## Determination of the pressure at which Ba2Zr3PbO9 (P4/mmm) attains a given change in volume per atom

For Ba2Zr3PbO9 (P4/mmm), the change in volume per atom depends on the pressure. The aim is to find the setting that gives −2.85 % within a tolerance of 0.20 %, and PET-MAD-S 1.6 calculations in UPET 0.3.1 are used for this. Calculations can be carried out at the following settings only: 2.5, 5, 7.5 and 10 GPa.

The first run, at 7.5 GPa, gives −4.20 %.
A value below the target is obtained, and a second point is needed to see the trend. At 2.5 GPa, the result is −1.50 %.
Drawing a straight line through the two most recent results places the target at about 5.0 GPa. The calculation is carried out at 5 GPa, the setting closest to this, giving −2.90 %.
Since this lies within the tolerance, no further run is needed.

For reference, every run is summarized below in the order of execution.

```
pressure (GPa),change in volume (%)
7.5,-4.20
2.5,-1.50
5,-2.90
```